**Control of the density of Zn2CdHgS4 (P3m1) through the biaxial strain in the (0001) plane**

The aim was a density of 5.02 g/cm³ for Zn2CdHgS4 (P3m1), within 0.01 g/cm³, by varying the biaxial strain in the (0001) plane. Calculations used SevenNet-0 in SevenNet. Only -1.2, 0, +1.2 and +2.4 % are available as settings for the runs.

We started at 0 %. This gives 5.10 g/cm³. The current result is too high. Because stretching a crystal usually lowers its density, the search moved to +1.2 %, which gave 5.02 g/cm³. The search stops here, since the result matches 5.02 g/cm³ within the tolerance.